**KNaO (half-Heusler): search over pressure for a target mean nearest-neighbour distance**

The question was at which pressure the mean nearest-neighbour distance of KNaO (half-Heusler) came to 2.548 Å, within 0.010 Å. This was answered by PBE calculations in Quantum ESPRESSO. Runs were possible only at 0, 5, 10, 15 and 20 GPa.

A first calculation at 0 GPa gave 2.644 Å. Result too high. Because pressure usually brings the atoms closer together, the search moved to 10 GPa, which returned 2.478 Å. A straight line through the last two runs reached the target at about 5.8 GPa. The nearest available setting was 5 GPa, which gave 2.544 Å. Target reached at 5 GPa with 2.544 Å, after three runs.